**Screening of crystals of three elements for a target transverse speed of sound**

Which of 16 crystals of three elements has a transverse speed of sound of 1.708 km/s, within 0.100 km/s, is examined here with PET-OMAD-S in UPET, the transverse speed of sound being calculated for one candidate at a time.

For each candidate, the volume per atom obtained in earlier calculations is given in the table below.

| candidate | structure | volume per atom (Å³) |
|---|---|---|
| Li3MgAl4 | P-4m2 | 16.7 |
| KNbO3 | R3m | 12.9 |
| Zn3MoN4 | Pmc2_1 | 12.3 |
| NbCo2Rh | P4/mmm | 12.5 |
| HfTi3B8 | P6/mmm | 8.8 |
| GaAlSb2 | P3m1 | 28.8 |
| LiLaGe | P6_3mc | 22.4 |
| Sc4InN5 | R-3m | 11.4 |
| HfTi7S8 | P-6m2 | 14.6 |
| Pt4SiGe | C2/m | 15.8 |
| NbVN2 | Pmm2 | 9.6 |
| ZrPdSi | Pnma | 16.1 |
| LiGaSe2 | R3m | 22.9 |
| MgPtPb | Imma | 20.3 |
| AlGa5N6 | Cm | 11.2 |
| Na3LiTe2 | Pn-3m | 29.7 |

Earlier results indicate that, within crystals of three elements, the transverse speed of sound mostly falls as the volume per atom rises: those with a larger volume per atom have a lower transverse speed of sound. The search was directed on this basis.

For NbCo2Rh, the first crystal calculated, the transverse speed of sound comes out as 3.622 km/s. This result is too high, so a crystal with a larger volume per atom is taken next: LiLaGe, with a volume per atom of 22.4 Å³. It gives 2.366 km/s. A straight-line estimate through the latest two results gives a volume per atom of about 27.6 Å³. Of the candidates not yet calculated, GaAlSb2 lies nearest, at 28.8 Å³, and yields 2.319 km/s. The result lies above the target. Accordingly, Na3LiTe2, whose volume per atom of 29.7 Å³ is larger, is calculated next and gives 1.649 km/s. This crystal is therefore the one that was sought, and the search was concluded after four runs.